The biaxial strain in the (001) plane needed for a chosen mean nearest-neighbour distance in Si2Ge3Sn (I-4m2)

For Si2Ge3Sn (I-4m2), which biaxial strain in the (001) plane brings the mean nearest-neighbour distance to 2.4670 Å, within 0.0020 Å? We calculate it with PBEsol, using VASP. The available runs are at -1.5, -0.75, 0, +0.75 and +1.5 % only.

The first run, at -1.5 %, gives 2.4346 Å. The value so far is too low. Since stretching a crystal usually moves its atoms apart, the next setting to try is 0 %, and it gives 2.4505 Å. Drawing a line through the last two points puts the target near +1.56 %. We take +1.5 %, the closest option, and get 2.4664 Å. That is inside the tolerance. No further runs are needed.